Crystals of space group P3m1 that contain sulfur: search for a given band gap

To find which of 12 crystals of space group P3m1 that contain sulfur reaches a band gap of 1.18 eV within 0.08 eV, we ran PBEsol calculations in FLEUR, one candidate at a time.

For each candidate, the mean atomic mass was known beforehand:

```
candidate,mean atomic mass (u)
Cd4Se3S,90
Mg2Zn2SeS3,44
Zn4TeS3,61
MgZn2S3,42
CaZn3SeS3,51
Zn2CdS3,57
Cd2HgSe2S,103
Zn4S3O,47
MgCdTeS,74
HgBiS2,118
MgPbSeS,86
AuBiS2,118
```

Earlier results had shown that, for crystals of space group P3m1 that contain sulfur, the mean atomic mass and band gap mostly move in opposite directions, a higher mean atomic mass going with a smaller band gap. This informed the choice. For Zn4S3O, the first candidate, the result was 0.74 eV. The value was below the target. We moved to a lower mean atomic mass and took MgZn2S3 (42 u), which gave 2.23 eV. The last two results, on a straight line, pointed to a mean atomic mass of about 46 u. Among those left, Mg2Zn2SeS3 (44 u) was nearest. Its result was 1.96 eV. The search was closed after three runs without finding a suitable crystal. To reach 1.18 eV, the mean atomic mass would have had to lie between 44 u and 47 u, going by the rule and the results obtained. The untried candidates all fell outside this range. The closest value recorded was 0.74 eV, for Zn4S3O.